At which share of Ta replaced by Hf does the lattice parameter c of Ta2VN3 (P-6) come to 2.852 Å, within 0.001 Å? Calculations with r2SCAN in VASP are used to answer this. Calculations are available only at the following settings: 0, 8.33, 16.67 and 25 %.

The first run, at 0 %, gives 2.838 Å.

The first run used the extreme setting at one end of the available range, and its value was already too low. Only settings on one side of it could therefore raise the value, and the next run used 8.33 %, which gave 2.845 Å.

A straight line through the last two runs reaches the target at about 16.7 %. The nearest available setting is 16.67 %, which gives 2.852 Å.

This meets the target within the tolerance. In total, three runs were needed.